The goal is a density of states near the Fermi level of 0.419 states/eV per atom, with a tolerance of 0.070 states/eV per atom. We go through 13 crystals of space group I4/mmm that contain platinum one at a time and calculate the density of states near the Fermi level with PBEsol in FLEUR. All calculations use structures relaxed beforehand with r2SCAN.

Below, each candidate appears with its known mean atomic mass.

| candidate | mean atomic mass (u) |
|---|---|
| AlCuPt2 | 120.17 |
| PdPt2 | 165.53 |
| CuPt8 | 180.47 |
| PdPt3 | 172.91 |
| Nb3Pt4 | 151.29 |
| Pt2Si | 139.41 |
| LaPt2B2C | 93.78 |
| Cu2Pt | 107.39 |
| Cu3Pt | 96.43 |
| AgPt3 | 173.28 |
| VPt8 | 179.06 |
| Pt2Rh | 164.36 |
| LiPt8 | 174.18 |

Earlier results for crystals of space group I4/mmm that contain platinum show that those with a higher mean atomic mass mostly have a higher density of states near the Fermi level. This guides the choice of the next candidate.

A calculation on PdPt3 opens the search and returns 1.864 states/eV per atom. To bring the result down toward the target, we choose a lower mean atomic mass: Cu3Pt with 96.43 u, giving 0.344 states/eV per atom. To bring the result up toward the target, we choose a higher mean atomic mass: Cu2Pt with 107.39 u, giving 0.378 states/eV per atom. This crystal matches the target of 0.419 states/eV per atom, so no further candidate is needed.